The aim is to find the strain along [001] under uniaxial stress that brings the density of Sr2MnCoO5 (P4/mmm) to 5.35 g/cm³, within 0.01 g/cm³. Each run is a PBE calculation in VASP. For reference, the available settings are -1.2, 0, +1.2 and +2.4 %, and no others.

The first run, at 0 %, gives 5.43 g/cm³.

It is known that stretching a crystal usually lowers its density. With the current value too high, the next setting to try is +2.4 %, which yields 5.35 g/cm³.

With this, the target of 5.35 g/cm³ is reached within the tolerance, and no further runs are needed.